So here's the problem: for Ag3BO3 (R32), what strain along [0001] under uniaxial stress gives a uniaxial stress of -0.71 GPa, to within 0.05 GPa? We'll work it out with PET-OMat-S calculations in UPET. We can only run the calculation at a fixed set of settings, namely -2.4, -1.2, +1.2 and +2.4 %.

Starting at +2.4 %, the result is 0.37 GPa.
The value so far is too high. We know that more stretching needs more tensile stress, so the next setting should lie on the side that corrects this. That points to +1.2 %, which gives 0.17 GPa.
The last step helped but didn't get us there, so we push on to -1.2 %, which gives -0.31 GPa.
If we draw a straight line through the last two runs, it reaches the target at about -3.2 %. The nearest setting we can use is -2.4 %, and that gives -0.68 GPa.
This result is within the tolerance, which ends the search.